The question here is at which strain along [110] under uniaxial stress the lattice thermal conductivity at 300 K of CeO2 (fluorite) reaches 14.25 W/(m K), within 0.08 W/(m K). Calculations with r2SCAN in VASP answer it. One thing to be aware of is that the setting cannot be varied freely. Runs are possible at 0, +0.8, +1.6 and +2.4 % and at no other values.

Starting at +0.8 %, the value is 13.38 W/(m K). Since the result falls short and one run says nothing about the direction, the next step is simply a test at +1.6 %. That gives 12.97 W/(m K).

That step went the wrong way, so the next run is at 0 %, on the other side. It gives 14.23 W/(m K). That is within the tolerance, so the search stops here.